Among 11 sheets that contain antimony, one with an electron affinity of 4.479 eV is sought. The tolerance is 0.020 eV. Candidates are calculated one after the other with PBE+D3(BJ) in GPAW 26.7.0. The mean nearest-neighbour distance of every candidate is known from earlier calculations. It is listed below.

```
candidate                     form  mean nearest-neighbour distance (Å)
BiSbBr6                   2 layers                               2.8358
SnBiSbTe4             single layer                               3.0610
BiSbTe2S                  2 layers                               2.9251
BiSbTe3       parallel, Te over Te                               3.0463
BiSb5Te6Se3               2 layers                               2.9785
Bi5SbTe8Se            single layer                               3.0496
ScSbTe2Se             single layer                               2.8770
NaSbTeSe                  2 layers                               2.7629
SbI3                      3 layers                               3.0233
InSbTe2Se                 2 layers                               2.9239
Bi2Sb2Te3Se3              2 layers                               2.9342
```

The candidates are sheets that contain antimony. For such sheets that contain antimony, earlier results link a larger mean nearest-neighbour distance with a smaller electron affinity in most cases. The choice relies on this link. A first calculation for SbI3 gives 3.928 eV. The value falls short. A smaller mean nearest-neighbour distance should help. NaSbTeSe has 2.7629 Å and gives 4.470 eV. The target is met by NaSbTeSe, with 4.470 eV. In all, two runs were made.